Among 15 crystals that contain tellurium, we seek one whose formation energy is -0.9816 eV/atom, to within 0.0700 eV/atom. Runs in VASP 6.6.1 with revTPSS give the formation energy candidate by candidate.

The volume per atom of each candidate is known from earlier calculations and appears below.

```
candidate           volume per atom (Å³)
Mg3TeO2 (P-3m1)                    14.45
BaSrZnTeO6 (F-43m)                 13.22
SnPb4Te5 (I4/mmm)                  33.69
ZrTe (WC type)                     23.59
Pb4TeSeS2 (C2/m)                   28.74
Cd4Te3Se (P-43m)                   33.67
SnPbTeS (P4/mmm)                   29.61
ZrTe (NiAs type)                   23.41
ZrTe (rock salt)                   24.68
Ba2ZnTeO6 (Fm-3m)                  13.68
LiScTeS (Pmm2)                     22.32
Ga2TeS2 (I4_1md)                   25.69
Pb6Te2Se3S (Cm)                    30.68
SrCaTeS (R3m)                      29.82
Pb4TeSe2S (P4/mmm)                 29.72
```

Earlier results on crystals that contain tellurium guide the selection. Where the volume per atom is larger, the formation energy is mostly higher as well. The candidate LiScTeS goes first and gives -1.3835 eV/atom. Since the value is too low, we choose Ga2TeS2, whose volume per atom is larger at 25.69 Å³. Its result is -0.5795 eV/atom. The last two results, joined by a straight line, call for a volume per atom near 24.00 Å³. Among the candidates left, ZrTe (WC type) at 23.59 Å³ comes nearest and gives -1.0258 eV/atom. That is within the tolerance, so this crystal is the one sought. The search stops here.